Which of 13 crystals of space group Fddd that contain oxygen has a volume per atom of 13.2 Å³, within 0.1 Å³? We calculate the volume per atom for one candidate at a time, with PBE+U in VASP. The table gives the known mean atomic mass of each candidate.

```
candidate,mean atomic mass (u)
Mn2ZnO4,34.2
LiMnO2,23.5
Na3Mn2BiO6,40.3
Mn2CdO4,40.9
SrMn2P2O10,28.0
NaTlFeO3,55.2
Mn2HgO4,53.5
Ca2VAg3O6,45.9
Tl3Ni2O4,88.3
NaMnTlO3,55.1
V2HgPt2O8,63.1
Fe2HgP2O8,38.6
Na2CrO3,24.3
```

The choice follows a trend from earlier results for crystals of space group Fddd that contain oxygen: a higher mean atomic mass mostly comes with a larger volume per atom. Candidate one is Fe2HgP2O8. The calculation gives 12.9 Å³. Below the target. Next comes Mn2CdO4, with a higher mean atomic mass of 40.9 u. It gives 12.5 Å³. Against expectation, Mn2CdO4 takes us further from the target. Other factors besides the mean atomic mass matter. We keep searching. We need a higher value, so we move to a higher mean atomic mass. Ca2VAg3O6 has 45.9 u and gives 13.2 Å³. That matches the target of 13.2 Å³, and we stop here after three runs.